Calculations with PET-OMat-S in UPET are run on one candidate at a time to find which of 16 crystals that contain barium has a longitudinal speed of sound of 3.913 km/s, within 0.100 km/s. The known mean atomic masses of the candidates are given in the table that follows.

| candidate | structure | mean atomic mass (u) |
|---|---|---|
| BaPd2Bi2 | P4/mmm | 153.6 |
| BaZrAl2O6 | P4/mmm | 37.9 |
| BaGa4Cu3 | P4/mmm | 75.9 |
| BaHfPCl | R3m | 95.6 |
| Ba2LaVO6 | I4/m | 56.1 |
| Ba3SeS2 | P-3m1 | 92.5 |
| Ba2VBiO6 | I4/m | 63.1 |
| Ba2TaRuO6 | P4/mmm | 65.3 |
| BaCaWMoO8 | I-4 | 48.8 |
| BaSrZr2O6 | Fm-3m | 50.3 |
| BaLaNi2S6 | Fm-3m | 58.6 |
| Ba2WMoO8 | I-4 | 56.9 |
| Ba4MgZnAs4 | I222 | 93.9 |
| BaHfAl2O6 | P4/mmm | 46.6 |
| BaSrTaAlO6 | F-43m | 52.9 |
| BaSrMg4Sb4 | P2/m | 80.9 |

Among crystals that contain barium, earlier results indicate that a higher mean atomic mass mostly goes with a lower longitudinal speed of sound, so the search was steered by the mean atomic mass of each candidate.

Calculating BaHfAl2O6 first yields a longitudinal speed of sound of 6.862 km/s.

That result is too high, so the next candidate is a crystal with a higher mean atomic mass: BaHfPCl, whose mean atomic mass is 95.6 u. It gives 3.268 km/s.

A linear estimate from the last two results suggests a mean atomic mass of about 86.8 u. Among the crystals not yet calculated, Ba3SeS2 is the closest, at 92.5 u, and its result is 3.987 km/s.

This crystal is the one that was looked for, and the search stopped here.